InAlN2 (Pna2_1): thickness of a film with (100) faces required for a given surface energy

We seek the thickness of a film with (100) faces that brings the surface energy of InAlN2 (Pna2_1) to 1.653 J/m², within 0.007 J/m², using PBEsol calculations in GPAW 26.7.0. Runs can be made only at 5.7, 8.6, 11.4 and 14.3 Å.

The first run is at 8.6 Å and gives 1.763 J/m². Since the value is too high and one run cannot show the direction, the next run is at 11.4 Å. It gives 1.784 J/m². Since the last step went the wrong way, the next run is on the other side, at 5.7 Å. Result: 1.654 J/m². That meets the target of 1.653 J/m² within the tolerance, so no further run is needed.